The search asks which of 11 crystals with the zinc-blende structure has a minimum direct gap of 1.2 eV, within 0.2 eV. The minimum direct gap is calculated with G0W0@PBEsol in VASP, one candidate at a time. The crystal structures used here had already been relaxed with PBEsol before these calculations were run.

The following table lists the candidates together with their mean atomic masses, which were available beforehand.

```
candidate	mean atomic mass (u)
BeSe	44
KBr	60
CdSe	96
CuI	95
ZnTe	96
ZnS	49
HfC	95
MgS	28
AlN	20
AlP	29
ZnSe	72
```

In earlier results for crystals with the zinc-blende structure, a smaller minimum direct gap mostly appears together with a higher mean atomic mass, and the search used this relation to decide which candidates to calculate.

1. A first calculation, for AlN, returns 5.8 eV.
2. To bring the value down, the search turns to CuI, which has a higher mean atomic mass of 95 u. Its result is 2.1 eV.
3. Since the value lies above the target, the search moves to a higher mean atomic mass and takes CdSe (96 u), which yields 1.2 eV.

This crystal is therefore the one the search was looking for, found after three runs.